The question was which of 10 crystals of space group P6_3/mmc has a transverse speed of sound of 3.32 km/s, within 0.07 km/s. The transverse speed of sound had to be calculated with PBEsol in VASP for one candidate at a time. For each candidate, the mean nearest-neighbour distance has been calculated previously and is given in the following table.

```
candidate  mean nearest-neighbour distance (Å)
RbLiS                                    2.754
Cs3AgO                                   3.025
Ag                                       2.862
Nb2SiS                                   2.515
KCuTe                                    2.882
BaAuAs                                   2.888
HfTiSi                                   2.656
Pb3BPO3                                  2.033
SrCuP                                    2.617
Ti3AlN2                                  2.186
```

In earlier results for crystals of space group P6_3/mmc, the mean nearest-neighbour distances and transverse speeds of sound mostly move in opposite directions, a larger mean nearest-neighbour distance going with a lower transverse speed of sound. I used this when choosing among the candidates.

Starting with SrCuP, I obtained a transverse speed of sound of 3.15 km/s. This value is too low. A smaller mean nearest-neighbour distance was called for, so I chose Nb2SiS, at 2.515 Å, which gave 3.33 km/s. This is the crystal sought. The search took two runs in total.